We determine the biaxial strain in the (001) plane at which ScH2 (fluorite) has a density of 2.762 g/cm³. The tolerance is 0.006 g/cm³. Calculations use r2SCAN as implemented in VASP. Calculations are available only at 0, +1, +2 and +3 %.

Our first run uses 0 % and returns 2.873 g/cm³. The current result is too high. It is known that stretching a crystal usually lowers its density. This points to +2 %, which yields 2.798 g/cm³.

A linear estimate places the target near +3.0 %. The closest available setting is +3 %. The run gives 2.763 g/cm³. This is within the tolerance, so no further run is needed.

A complete list of runs, in order of execution, follows.

| strain (%) | density (g/cm³) |
|---|---|
| 0 | 2.873 |
| 2 | 2.798 |
| 3 | 2.763 |